Using PBE+D3 in VASP, the band gap was computed candidate by candidate to find, among 12 crystals that contain oxygen, one at 1.733 eV within 0.200 eV. The crystal structures had been relaxed with PBEsol before these calculations. The previously known mean atomic mass of the candidates is tabulated below.

| candidate | structure | mean atomic mass (u) |
|---|---|---|
| MgZn3O4 | P3m1 | 35.6 |
| RbTlO | P4/nmm | 101.9 |
| La2SeO6 | C2/c | 50.3 |
| MgZnO2 | R-3m | 30.4 |
| Sr2Ca2As2O | Imm2 | 60.2 |
| KCaCO3F | P-6m2 | 22.6 |
| GeSnO4 | Cmmm | 42.6 |
| AlInCO | P3m1 | 42.5 |
| Cu3SeO2 | P-6m2 | 50.3 |
| InCu3O2 | R-3m | 56.2 |
| SiGeO4 | C2/m | 27.5 |
| CdSnO2 | P4/nmm | 65.8 |

Candidates were chosen according to earlier findings for crystals that contain oxygen, in which a higher mean atomic mass mostly accompanied a smaller band gap. First, 0.000 eV was obtained for Cu3SeO2. This result was too low, so a crystal with a lower mean atomic mass was taken next: MgZnO2 (R-3m), with 30.4 u, gave 2.637 eV. The last two results, joined by a straight line, pointed to a mean atomic mass of about 37.2 u. Among those left, MgZn3O4 was closest at 35.6 u, and it gave 1.211 eV. The interval from 30.4 u to 35.6 u in mean atomic mass was indicated by the results and the search rule as the location of the wanted crystal. No untried candidate lay within it, so the search was closed. The closest computed value was that of MgZn3O4, 1.211 eV.